This section asks which of 12 crystals that contain magnesium reaches a volume per atom of 17.1 Å³, to within 0.3 Å³. Candidates are calculated one by one with PBE+U in VASP 6.6.1.

The following table lists the mean atomic mass, which is known for every candidate.

```
candidate    structure  mean atomic mass (u)
Mg2VAs2O9         I4cm                  28.1
NaMgCoF6            C2                  24.5
MgCr8Fe3O16      P-4m2                  30.8
MgFeF5            C2/c                  25.0
Cs4Mg3MnF12       R-3m                  44.4
Mg2MnAs2O9        I4cm                  28.4
MgFeAs2O7           C2                  31.1
GdMg4Zn8          C2/m                  59.8
MgFe11O16         Pmm2                  31.9
MgMn2O4           Fddd                  28.3
Ba5Eu4Mg4         I4/m                 107.1
Li3MgV8O16          Cm                  25.3
```

Within crystals that contain magnesium, earlier results show a trend. Those whose mean atomic mass is higher mostly have a volume per atom that is larger. This trend guides which candidate is taken next. GdMg4Zn8 is calculated first. The result is 18.2 Å³. Since the result is too high, MgFe11O16 is chosen next for its lower mean atomic mass of 31.9 u. It yields 11.3 Å³. A result that is too low calls for a higher mean atomic mass. The candidate Cs4Mg3MnF12 has 44.4 u. It yields 16.9 Å³. This value is within the tolerance. The search thus ends after three runs with this crystal.